### Screening crystals of space group C2/m for a target formation energy

To find a formation energy of -0.8226 eV/atom within 0.0700 eV/atom among 12 crystals of space group C2/m, candidates are calculated one at a time with r2SCAN in VASP 6.6.1. From earlier calculations, the candidates have the following mean nearest-neighbour distances.

| candidate | mean nearest-neighbour distance (Å) |
|---|---|
| CaBAs | 2.2553 |
| Na6CdSn2 | 3.0412 |
| GeSn4PbSe6 | 2.8954 |
| HfWO5 | 1.8899 |
| PdPt3Si8 | 2.3931 |
| Ti3CN2 | 2.1182 |
| W3Si4Ge2 | 2.6009 |
| Mg3Zn2Hg3S8 | 2.4023 |
| YCu3Bi2O6 | 1.9495 |
| MnFe3 | 2.4159 |
| Ni3Sn2Sb2 | 2.5674 |
| Ta3W2C5 | 2.1671 |

Earlier results for crystals of space group C2/m show that those with a larger mean nearest-neighbour distance mostly have a higher formation energy, which guides the choice. For the first candidate, HfWO5, the formation energy is -2.9504 eV/atom. A larger mean nearest-neighbour distance should raise the result, so Ni3Sn2Sb2 (2.5674 Å) is calculated next, giving -0.1505 eV/atom. A straight line through the last two results puts the target at a mean nearest-neighbour distance of about 2.4048 Å. Of those left, Mg3Zn2Hg3S8 (2.4023 Å) comes nearest and gives -0.8319 eV/atom. The search therefore ends here, with this crystal as the one sought.